I searched 8 crystals of space group P-3m1 that contain chlorine for one with a band gap of 3.07 eV, allowing 0.20 eV either way. The band gap of each candidate came from a separate PBEsol calculation in the unnamed plane-wave code. We already have the volume per atom of each candidate from previous calculations. They are:

```
candidate    volume per atom (Å³)
In2AuCl3                   26.256
Li2AuCl3                   17.857
Cs5RbCl6                   39.974
Cu2AuCl3                   16.977
Cs3Sr2PbCl9                35.462
K3I2Cl                     38.423
Ag2AuCl3                   20.206
Cs3SrPb2Cl9                35.520
```

For crystals of space group P-3m1 that contain chlorine, earlier results suggest a trend: the volume per atom and the band gap tend to rise together, so those with a larger volume per atom mostly have a larger band gap. This guides which one to pick. The first candidate is In2AuCl3, and its band gap comes out at 0.97 eV. This is less than the target, which points toward a larger volume per atom. Cs3SrPb2Cl9, with 35.520 Å³, gives 3.20 eV. This crystal is the answer, since its result is within the tolerance of the target.